### Screening crystals that contain lithium by transverse speed of sound

The search is for a crystal among 13 crystals that contain lithium whose transverse speed of sound is 2.19 km/s, within 0.10 km/s. Candidates are calculated one at a time with PET-OMat-S in UPET.

The following table gives the known mean atomic mass of every candidate.

\begin{tabular}{lrr}
\hline
candidate & structure & mean atomic mass (u) \\
\hline
Li8Se3S & Pm-3m & 27.0 \\
NaLiSi4N6 & Cm & 18.9 \\
Ca3LiMgB3N6 & R-3m & 19.1 \\
LiInCdNi & F-43m & 73.2 \\
NaLiAu2Ge2 & Imm2 & 94.9 \\
LiFe3Co3Si4 & R3m & 42.1 \\
LiZrSiP & P4/nmm & 39.3 \\
Na4Li8HgPb3 & Pm-3m & 60.6 \\
Li6VPO8 & Pm & 15.7 \\
LiCdSb & P6\_3mc & 80.4 \\
Li2S & P6\_3/mmc & 15.3 \\
NaLiTaNbS6 & R3 & 49.6 \\
LiIrS2 & P-3m1 & 65.8 \\
\hline
\end{tabular}

Among crystals that contain lithium, a higher mean atomic mass has mostly gone together with a lower transverse speed of sound in earlier results, and the choice of candidates follows this trend.

The calculation for the first candidate, NaLiAu2Ge2, yields 1.58 km/s. The value falls short of the target, so the search moves to a lower mean atomic mass, taking LiCdSb (80.4 u). Its result is 1.65 km/s. The result is too low. The next candidate therefore has a lower mean atomic mass: LiIrS2, at 65.8 u, which gives 2.39 km/s. The last two results, joined by a straight line, point to a mean atomic mass of about 69.7 u. The next candidate is LiInCdNi, whose mean atomic mass of 73.2 u comes closest, and it gives 2.21 km/s. The result agrees with 2.19 km/s within the tolerance, which identifies this crystal as the one sought.